Aim of this series: the biaxial strain in the (001) plane giving ZnTe (zinc blende) a mean nearest-neighbour distance of 2.6419 Å within 0.0010 Å, found from runs with r2SCAN in VASP. Runs were possible only at -0.8, 0, +0.8 and +1.6 %.

A first calculation at 0 % gave 2.6480 Å.

Since the value was too high and stretching a crystal usually moves its atoms apart, the setting was moved to -0.8 %. That run gave 2.6418 Å.

The result lay within the tolerance, so the search stopped there.